This search goes through 14 crystals that contain tellurium to find a volume per atom of 29.6 Å³, within 0.4 Å³. One candidate is calculated at a time, using PBE in VASP.

The table below gives the mean atomic mass of each candidate, known in advance.

| candidate | mean atomic mass (u) |
|---|---|
| Cd2Hg2TeSe2S (Cmm2) | 117.95 |
| ZnCd3HgTe5 (R3m) | 124.12 |
| GaTlTeSe (Amm2) | 120.17 |
| Cd4TeSe3 (Cm) | 101.77 |
| BeCd2Te2Se (P3m1) | 94.67 |
| Zr2AlAsTe2 (P-4m2) | 89.93 |
| BeCd3Te2Se2 (P3m1) | 94.92 |
| In2Cu2TeSe2S (C2) | 84.29 |
| Ti3Te4 (C2/m) | 93.43 |
| MgCu2SnTe4 (I-4) | 97.56 |
| AuSnTeSe (R3m) | 130.56 |
| MgCdHg2Te3S (Amm2) | 119.09 |
| ZnPbTe2 (P6_3mc) | 131.94 |
| ZnCd3Te2Se2 (Cmm2) | 101.97 |

In crystals that contain tellurium, as earlier results show, the volume per atom mostly rises with the mean atomic mass: a higher mean atomic mass goes with a larger volume per atom. This guides the search.

First comes MgCu2SnTe4, with a volume per atom of 30.8 Å³. Since the value is too high, Ti3Te4 is chosen next for its lower mean atomic mass, 93.43 u. It gives 24.2 Å³. A straight line through the last two results reaches the target at a mean atomic mass near 96.81 u. Next is BeCd3Te2Se2, closest at 94.92 u, which gives 29.6 Å³. That matches the target of 29.6 Å³, so this is the crystal sought. The search stops here.